Finding the thickness of a film with (010) faces that gives ZrTiN (Cmmm) a chosen work function

I tried to determine the thickness of a film with (010) faces at which ZrTiN (Cmmm) reaches a work function of 3.314 eV, allowing a deviation of 0.004 eV. All runs were done with PBE in GPAW. The settings available to me were 3.8, 7.7, 11.5 and 15.4 Å, and no others.

I began with a run at 3.8 Å, which gave 3.477 eV.

Since I had started at one end of the range and the result was too high, I could only move in one direction. I chose 11.5 Å next, and it gave 3.325 eV.

The last step went the right way but not far enough, so I went further on to 15.4 Å. This gave 3.315 eV.

That is close enough to the target of 3.314 eV, and the search ended after three runs.